A search among films that contain oxygen for a target ionisation energy

The question considered here is which of 16 films that contain oxygen reaches an ionisation energy of 6.011 eV to within 0.100 eV. Calculations in Quantum ESPRESSO 7.5 with PBEsol address it, candidate by candidate. For each candidate, the mean nearest-neighbour distance has been determined in previous calculations, as summarised in the table below.

```
candidate,crystal structure,film,mean nearest-neighbour distance (Å)
ScInO3(001),C2/m,13.1 Å,2.07
CaLaAlO4(100),I4mm,9.3 Å,2.03
TiO2(10-11),P3_121,3.9 Å,1.86
Ba2Sr2P2O(100),I4/mmm,9.6 Å,2.75
ZrHfO4(010),Pc,10.5 Å,2.01
GaInCu2O4(10-10),P-3m1,5.4 Å,1.88
CaTiO3(001),Pnma,10.7 Å,1.95
Ba2LaSbO6(010),C2/m,6.1 Å,2.15
In2CuAuO4(010),C2/m,6.6 Å,1.97
MgTi2O5(001),Cmcm,5.0 Å,1.81
SnSiO4(110),C222_1,5.1 Å,1.70
Cu4SO(110),P-43m,6.4 Å,1.92
GaPN2O(010),Cm,13.2 Å,1.64
YNbO4(010),C2/c,16.4 Å,1.94
NaSbO3(100),Pnma,11.0 Å,2.02
HfO2(010),P2_1/c,5.2 Å,1.97
```

The choice of candidates draws on earlier results for films that contain oxygen, which indicate that a larger mean nearest-neighbour distance mostly goes together with a lower ionisation energy. For HfO2(010), the first crystal considered, the ionisation energy comes out as 3.867 eV. This value is too low, so a crystal with a smaller mean nearest-neighbour distance is considered next: GaPN2O(010), whose mean nearest-neighbour distance is 1.64 Å. It gives 7.226 eV. A straight line through the last two results places the target at a mean nearest-neighbour distance of about 1.76 Å. Of the remaining candidates, MgTi2O5(001) comes nearest, with 1.81 Å, and it gives 6.002 eV. The result matches the target of 6.011 eV within the tolerance, so this crystal is identified as the one sought.